The task was to set the pressure so that ZrHfPb2O6 (P4/mmm) had a density of 9.70 g/cm³, within 0.02 g/cm³. Calculations with PET-OMAD-S in UPET answered it. Runs were possible only at 0, 3, 6 and 9 GPa.

The first run was at 0 GPa. It gave 9.23 g/cm³.

We had a value that was too low. The physics was clear: pressure raises the density. So 6 GPa came next. Its result was 9.55 g/cm³.

From the last two runs, a straight line gave about 8.8 GPa. We took 9 GPa, the closest available. It gave 9.69 g/cm³.

That fell within the tolerance. No further run was needed.